Which of 9 crystals of three elements attains a longitudinal speed of sound of 5.3 km/s, within a tolerance of 0.1 km/s? Candidates are calculated in turn, at the EAM level in LAMMPS 22 Jul 2025. The mean nearest-neighbour distance of every candidate is already known from previous calculations. The values are as follows.

| candidate | structure | mean nearest-neighbour distance (Å) |
|---|---|---|
| Ta2CoW | Heusler | 2.75 |
| CoNiPt | Imm2 | 2.53 |
| FeNiPd | Imm2 | 2.57 |
| Al2CoPd6 | Cm | 2.71 |
| CoCu3Pt2 | P3m1 | 2.55 |
| Al4NiPt | I422 | 2.61 |
| Co2Cu2Ag | R-3m | 2.53 |
| Fe5Co4Pd | P4/m | 2.46 |
| CoNi2Pt | Pmmm | 2.49 |

The choice is guided by earlier results for crystals of three elements, in which the longitudinal speed of sound is mostly lower where the mean nearest-neighbour distance is larger. The first candidate is CoNiPt, whose longitudinal speed of sound comes out at 4.4 km/s. The value lies below the target, and Fe5Co4Pd, whose mean nearest-neighbour distance of 2.46 Å is smaller, is tried next. The result is 5.6 km/s. The two most recent results, taken as lying on a straight line, indicate a mean nearest-neighbour distance of approximately 2.48 Å. CoNi2Pt, with 2.49 Å, is closest to this and yields 4.6 km/s. The results so far, read alongside the rule that has steered the search, suggest that the desired crystal should have a mean nearest-neighbour distance between 2.46 Å and 2.49 Å. No untried candidate lies in this interval, so the search ends here after three runs, the closest result having been 5.6 km/s, for Fe5Co4Pd.